**Finding a wanted electron affinity among films with (001) faces**

Which of 14 films with (001) faces has an electron affinity of 4.8 eV, within 0.2 eV? I calculate the electron affinity with PBEsol in GPAW, one candidate at a time. Earlier calculations give the band gap of each candidate, listed in the table below.

```json
[
  {"candidate": "PbF2(001)", "crystal structure": "–", "film": "8 Å, Pb at the surface", "band gap (eV)": 4.342},
  {"candidate": "BaO2(001)", "crystal structure": "I4/mmm", "film": "6.8 Å", "band gap (eV)": 2.261},
  {"candidate": "BaZrS3(001)", "crystal structure": "Pnma", "film": "13.9 Å", "band gap (eV)": 0.943},
  {"candidate": "NaH(001)", "crystal structure": "rock salt", "film": "21.5 Å", "band gap (eV)": 3.252},
  {"candidate": "RbF(001)", "crystal structure": "rock salt", "film": "16.8 Å", "band gap (eV)": 5.037},
  {"candidate": "Si(001)", "crystal structure": "Cmcm", "film": "6.3 Å, H-capped", "band gap (eV)": 0.761},
  {"candidate": "MgO(001)", "crystal structure": "–", "film": "10 Å, Mg at the surface", "band gap (eV)": 3.682},
  {"candidate": "Ge(001)", "crystal structure": "diamond", "film": "5.8 Å, H-capped", "band gap (eV)": 1.842},
  {"candidate": "BaS2(001)", "crystal structure": "Cmcm", "film": "12.0 Å", "band gap (eV)": 0.798},
  {"candidate": "TeO2(001)", "crystal structure": "P4_12_12", "film": "5.6 Å", "band gap (eV)": 1.048},
  {"candidate": "ZrTiO4(001)", "crystal structure": "C2/m", "film": "13.0 Å", "band gap (eV)": 3.092},
  {"candidate": "SnO2(001)", "crystal structure": "Pbcn", "film": "5.3 Å", "band gap (eV)": 1.020},
  {"candidate": "Ca3Mg2Cl10(001)", "crystal structure": "–", "film": "10 Å, Mg at the surface", "band gap (eV)": 4.947},
  {"candidate": "MgSn2O5(001)", "crystal structure": "Cmcm", "film": "10.2 Å", "band gap (eV)": 1.027}
]
```

For films with (001) faces, earlier results suggest that the electron affinity is mostly smaller where the band gap is larger. I let this guide the search. I start with SnO2(001), whose electron affinity comes out as 6.4 eV. Since the value is too high, I choose a crystal with a larger band gap, namely ZrTiO4(001) at 3.092 eV. Its result is 3.6 eV. The linear estimate from the last two results is a band gap of about 2.204 eV. Among the remaining crystals, BaO2(001) with 2.261 eV is nearest, and its result is 2.1 eV. The rule of thumb fails for BaO2(001): its result lies further from the target. So the band gap is only part of the picture, and I keep searching. Since the value is too low, I choose a crystal with a smaller band gap, namely TeO2(001) at 1.048 eV. Its result is 4.9 eV. So this is the crystal the search was after, and I stop here.